The question here is which of 14 crystals that contain sodium has a maximum zone-centre phonon frequency without LO shift of 1856.5 cm⁻¹, within 60.0 cm⁻¹. The maximum zone-centre phonon frequency without LO shift is calculated with SevenNet-0 in SevenNet, one candidate at a time.

For each candidate, the volume per atom from earlier calculations is as follows.

| candidate | structure | volume per atom (Å³) |
|---|---|---|
| NaScF4 | R-3m | 12.7 |
| Na2AlGaO4 | Pc | 13.2 |
| Na4Zn4AsP3 | P-43m | 20.0 |
| NaCuHg | P-6m2 | 21.4 |
| NaNiAgF4 | I4mm | 13.9 |
| Na2NbSbO6 | R-3 | 12.2 |
| NaZnHF2 | Pmmm | 11.4 |
| NaTa2AgO6 | Amm2 | 12.7 |
| Na2AgSbO4 | P-6m2 | 15.6 |
| Na2CuAuO4 | Amm2 | 14.9 |
| Na2YSe2F | Cmmm | 24.3 |
| NaH6SO6F | R3 | 8.4 |
| NaPt3C | P6/mmm | 15.0 |
| Na2ZnGeO4 | C222_1 | 14.1 |

The choice is guided by what earlier results show for crystals that contain sodium: where the volume per atom is larger, the maximum zone-centre phonon frequency without LO shift is mostly lower.

For the first candidate, NaPt3C, the maximum zone-centre phonon frequency without LO shift comes out as 483.1 cm⁻¹.

Too low. Moving to a smaller volume per atom, the search takes NaH6SO6F, at 8.4 Å³, which returns 3462.5 cm⁻¹.

The last two results, joined by a straight line, suggest a volume per atom of about 12.0 Å³. Among those left, Na2NbSbO6 (12.2 Å³) is closest. The result is 818.7 cm⁻¹.

Drawing a straight line through the last two results, we expect the target near a volume per atom of 10.7 Å³. NaZnHF2, with 11.4 Å³, is the nearest remaining candidate and gives 1854.5 cm⁻¹.

This is the crystal we were looking for, and the search ends here.